This section determines the biaxial strain in the (0001) plane at which the density of Ti3Ir3Si2Ge (P-6) reaches 10.950 g/cm³, within 0.020 g/cm³, using PET-OMAD-S calculations in UPET. Calculations are available only at the settings -2, -1, 0 and +1 %.

The first run, at 0 %, gives 10.844 g/cm³. The value obtained so far is too low. Since stretching a crystal usually lowers its density, the next run uses −2 %, which gives 11.071 g/cm³. Following a straight line through the two latest results leads to about −0.9 %. The nearest setting, −1 %, produces 10.959 g/cm³. This is within the tolerance, and the search ends after three runs.